# Screening crystals of space group P4mm by maximum zone-centre phonon frequency without LO shift

A maximum zone-centre phonon frequency without LO shift of 257 cm⁻¹ is wanted, within 20 cm⁻¹. The candidates are 8 crystals of space group P4mm. Each is calculated in turn, with LDA in CP2K. Values of volume per atom from earlier calculations are available for all candidates. They are shown here.

| candidate | volume per atom (Å³) |
|---|---|
| PbZrO3 | 14.017 |
| GeSnTeSe | 26.481 |
| Rb2Ca2SbAs | 35.361 |
| ZrTiSn2O6 | 12.952 |
| In2BiSb | 28.105 |
| KTi2PC | 20.732 |
| Cd3SnTeSe3 | 24.022 |
| SnPbO3 | 13.267 |

It has been found for crystals of space group P4mm that, where the volume per atom is larger, the maximum zone-centre phonon frequency without LO shift is mostly lower. This guides the search.

The search begins with In2BiSb. It gives 139 cm⁻¹. The value is too low. The next candidate, Cd3SnTeSe3, has a smaller volume per atom (24.022 Å³). For it, 166 cm⁻¹ is obtained. Too low a value is found. Next comes KTi2PC, whose volume per atom is smaller, at 20.732 Å³. The result is 612 cm⁻¹. The search ends without a match. From the results so far and the search rule, the wanted crystal should have a volume per atom between 20.732 Å³ and 24.022 Å³. No untried candidate falls in this range. The closest result was obtained for Cd3SnTeSe3, at 166 cm⁻¹.